The question is which share of Sc replaced by In brings the band gap of ScN (zinc blende) to 2.409 eV, within 0.100 eV. It is answered with PBEsol in FLEUR MaX-R8.1. Structure relaxation was done with PBE prior to the calculations listed here. The data set covers 0, 25, 50, 75 and 100 % and no other settings.

The first run, at 75 %, gives 0.992 eV. This is too low. One run does not show which way to go, so a second run is made at 50 %. It gives 1.142 eV. Still short of the target. We continue in the same direction to 25 %, which gives 2.093 eV. The last step helped, but not enough. Next is 0 %. It gives 2.354 eV. The result is within the tolerance, so no further run is needed.